At which biaxial strain in the (0001) plane does the minimum direct gap of ZnS (P6_3mc) reach 2.615 eV, within 0.010 eV? This is answered here by calculations with r2SCAN in VASP. For reference, the available settings are -1.2, 0, +1.2 and +2.4 %, and no others.

Starting at 0 %, the calculation gives 2.739 eV.

The value is above the target, and a single run cannot tell the direction, so we try -1.2 % next. The result is 2.762 eV.

That step led in the wrong direction. At +1.2 %, on the opposite side, the result is 2.610 eV.

The value is now close enough to 2.615 eV, and the search ends after three runs.

The exact target of 2.615 eV would lie at about +1.15 %, by interpolation between the runs.